Using VASP 6.6.1 with PBE, we search for the thickness of a film with (001) faces at which the minimum direct gap of SnS2 (Fd-3m) equals 1.26 eV to within 0.02 eV. Keep in mind that runs are possible at 5.3, 7.9, 10.6 and 13.2 Å and at no other settings.

We start with 10.6 Å and obtain 0.90 eV.
Since the result is too low and one run does not show which way to move, a second run follows at 7.9 Å. It yields 0.99 eV.
The direction was right, but the target is not yet reached. Going on to 5.3 Å, we obtain 1.27 eV.
The result is within the tolerance of the target value, so no further runs are needed. In total the search took three runs.